Which of 13 crystals that contain niobium has a mean nearest-neighbour distance of 2.85 Å, within 0.04 Å? To find out, we calculate the mean nearest-neighbour distance with r2SCAN-L in VASP, one candidate at a time. The mean atomic mass of every candidate is already known:

| candidate | mean atomic mass (u) |
|---|---|
| NbAg (CsCl type) | 100.39 |
| NbRu (Cmmm) | 96.99 |
| NbInPt (half-Heusler) | 134.27 |
| NbGaPt (half-Heusler) | 119.24 |
| Nb2AlN (P6_3/mmc) | 56.70 |
| NbPt (R-3m) | 143.99 |
| ScNbO4 (P2/c) | 33.64 |
| TiNb2Si2 (P4/mbm) | 57.97 |
| TiNbC2 (R-3m) | 41.20 |
| TaNbC2 (R-3m) | 74.47 |
| Ti2NbGe6 (C222) | 69.38 |
| NbWSi2C4 (P3m1) | 47.62 |
| SrLaNb2O6 (I-42m) | 50.83 |

Earlier results for crystals that contain niobium offer a useful guide: those with a higher mean atomic mass mostly have a larger mean nearest-neighbour distance as well.

1. The first candidate is TiNb2Si2, with a mean nearest-neighbour distance of 2.51 Å.
2. Since the value falls short, we look for a higher mean atomic mass and choose NbRu, with 96.99 u. Its result is 2.72 Å.
3. Drawing a straight line through the last two points suggests a mean atomic mass of roughly 121.15 u. The nearest remaining candidate is NbGaPt (119.24 u), which gives 2.62 Å.
4. Contrary to the rule of thumb, NbGaPt takes us further from the target. The mean atomic mass is clearly not the whole story, but the search continues. Since the value falls short, we look for a higher mean atomic mass and choose NbPt, with 143.99 u. Its result is 2.86 Å.

This crystal fits the target of 2.85 Å, and the search ends here.